Out of 9 crystals of space group P-3m1 that contain nitrogen, which has a transverse speed of sound of 4.890 km/s, within 0.070 km/s? I computed candidates one after another with PBE in VASP. Each candidate's volume per atom, from earlier calculations:

\begin{tabular}{lr}
\hline
candidate & volume per atom (Å³) \\
\hline
Sc2AlN3 & 10.513 \\
Ti3CN2 & 9.788 \\
ScAlInN3 & 10.997 \\
YScInN3 & 13.085 \\
YAl2N3 & 10.517 \\
ScInN2 & 12.277 \\
Sc2InN3 & 12.034 \\
GaIn2N3 & 11.947 \\
Sc2GaN3 & 10.943 \\
\hline
\end{tabular}

The choice uses a trend from earlier results for crystals of space group P-3m1 that contain nitrogen: where the volume per atom is larger, the transverse speed of sound is mostly lower.

1. First candidate Sc2InN3, result 4.494 km/s.
2. As the value fell short of the target, ScAlInN3, whose volume per atom is smaller at 10.997 Å³, was calculated next and gave 4.637 km/s.
3. Fell short. Next, YAl2N3, whose volume per atom is smaller at 10.517 Å³, gives 4.870 km/s.

This crystal fits, so the search stops.